At which strain along [0001] under uniaxial stress does the density of SiO2 (P3_121) reach 2.640 g/cm³, within 0.005 g/cm³? We answer this with non-SCC DFTB calculations in DFTB+. The accessible settings are restricted to 0, +1.2, +2.4 and +3.6 %.

The run at 0 % returns 2.705 g/cm³. The value is too high. Since stretching a crystal usually lowers its density, the next setting is +2.4 %, which gives 2.642 g/cm³. This is within tolerance of the target, and no further runs are needed.